The task: find, among 16 crystals that contain oxygen, a crystal whose minimum direct gap is 1.26 eV within 0.10 eV. We run PBE+D2 in Quantum ESPRESSO 7.5, one candidate at a time. Before these calculations, the structures had been relaxed with r2SCAN. This table gives the known mean atomic mass for every candidate.

| candidate | mean atomic mass (u) |
|---|---|
| ScInCu2O4 (C2/m) | 44 |
| TiRuO3 (R3c) | 39 |
| Si2GeO6 (C222) | 25 |
| V2CdO6 (C2/m) | 34 |
| Nb2O5 (Pbam) | 38 |
| YAlO3 (R32) | 33 |
| SiGeO4 (P2_1/c) | 27 |
| K3NaCr2O8 (P-3m1) | 27 |
| Nb2O5 (P2/m) | 38 |
| SiGe3O8 (C2/m) | 31 |
| SiSn3O8 (C2/m) | 43 |
| Nb2O5 (Pmmn) | 38 |
| Nb2O5 (I4/mmm) | 38 |
| Y2Si2O7 (C2/m) | 31 |
| In2Si2O7 (C2/m) | 36 |
| ZrO2 (P4_2/nmc) | 41 |

The choice follows a trend seen for crystals that contain oxygen. Earlier results show that a higher mean atomic mass mostly comes with a smaller minimum direct gap.

We start with SiGe3O8: 2.44 eV. That is too high, so the next pick has a higher mean atomic mass: In2Si2O7, at 36 u. It gives 3.00 eV. The result for In2Si2O7 moved away from the target, against the rule of thumb, so mean atomic mass is not all that counts. We continue. Since that is too high, we choose ScInCu2O4, with a higher mean atomic mass of 44 u, and obtain 1.27 eV. With 1.27 eV, ScInCu2O4 is within range of 1.26 eV. That took three runs.